This entry looks for the strain along [100] under uniaxial stress at which Al6CoIr5 (Cmmm) has a volume per atom of 13.377 Å³, within 0.010 Å³. The runs use PBE in VASP 6.6.1. Only -2, -1, 0, +1 and +2 % can be used as settings.

The first calculation is done at 0 %. It gives 13.431 Å³.

A value that is too high calls for a change of setting. It is known that stretching a crystal usually gives it more volume. This points to −2 %. With −2 %, the value is 13.317 Å³.

A straight line through the last two runs reaches the target at about −0.9 %. The nearest available setting is −1 %. It gives 13.371 Å³.

This lies close enough to the target of 13.377 Å³. The search stops after three runs.